To find where the lattice parameter a of SrSe (rock salt) comes to 6.059 Å, within 0.030 Å, we vary the share of Sr replaced by Ca and calculate each setting with PBEsol in Quantum ESPRESSO 7.5. Only the settings 0, 25, 75 and 100 % are available for calculation.

Starting at 75 %, we get 5.961 Å. That is too low, and one run does not show which way to go, so we try 100 %. It gives 5.868 Å.

Fitting a straight line to the last two runs, we expect the target at about 49 %. The run at 25 %, the nearest setting, returns 6.123 Å. Between 25 % and 75 %, which are adjacent settings, the result passes through 6.059 Å somewhere, but neither setting lands close enough. 25 % gets nearest, at 6.123 Å. A straight-line estimate places the crossing at about 45 %.